The task is to identify which of 16 films with (10-10) faces has a density of states near the Fermi level within 0.040 states/eV per atom of 0.993 states/eV per atom, calculating the density of states near the Fermi level with LDA in the unnamed plane-wave code for one candidate at a time.

Earlier calculations already provide the mean nearest-neighbour distance for each candidate. These values are:

```
candidate        crystal structure                     film  mean nearest-neighbour distance (Å)
GeSn(10-10)              NiAs type                   10.1 Å                                 2.77
WMo2(10-10)              CdI2 type                   11.5 Å                                 2.59
Ti(10-10)                        –  13 Å, Ti at the surface                                 2.63
Ti4Al(10-10)                     –  13 Å, Al at the surface                                 2.65
TiFe2(10-10)              P6_3/mmc                   11.9 Å                                 2.38
CoRe2W(10-10)                    –    9 Å, W at the surface                                 2.58
Ta3Nb2N5(10-10)                  –   7 Å, Nb at the surface                                 2.06
Cd3NiO4(10-10)                   –  12 Å, Ni at the surface                                 2.02
Pd2Si(10-10)                 P-62m                   16.7 Å                                 2.40
Nb2CN(10-10)                  R-3m                    3.6 Å                                 2.05
CoRe2Mo(10-10)                   –   9 Å, Mo at the surface                                 2.58
Ti4Ta(10-10)                     –  13 Å, Ta at the surface                                 2.66
CoRe3(10-10)                     –   9 Å, Re at the surface                                 2.57
TaN(10-10)                   P-62m                   11.9 Å                                 2.06
NbMnGe(10-10)                P-62m                    5.5 Å                                 2.48
TiS(10-10)               NiAs type                    5.5 Å                                 2.37
```

For films with (10-10) faces, earlier results indicate that the density of states near the Fermi level is mostly higher where the mean nearest-neighbour distance is larger. The choice of candidates follows this trend.

For Ti4Ta(10-10), the first candidate, the density of states near the Fermi level comes out at 1.373 states/eV per atom. Above target, so the search moves to Pd2Si(10-10), with a smaller mean nearest-neighbour distance (2.40 Å), and obtains 0.219 states/eV per atom. From a straight line through the last two points, the target lies at a mean nearest-neighbour distance of about 2.57 Å, so CoRe3(10-10), the nearest remaining candidate at 2.57 Å, is next and gives 0.893 states/eV per atom. A straight line through the last two results puts the target at a mean nearest-neighbour distance of about 2.60 Å. Of the remaining crystals, WMo2(10-10) comes nearest (2.59 Å) and gives 0.691 states/eV per atom. The result for WMo2(10-10) moved away from the target, against the rule of thumb, so the mean nearest-neighbour distance is not all that counts. The search continues. To bring the value up, Ti4Al(10-10) is chosen for its larger mean nearest-neighbour distance of 2.65 Å. It yields 1.008 states/eV per atom. With this result the crystal in question is found, after five runs.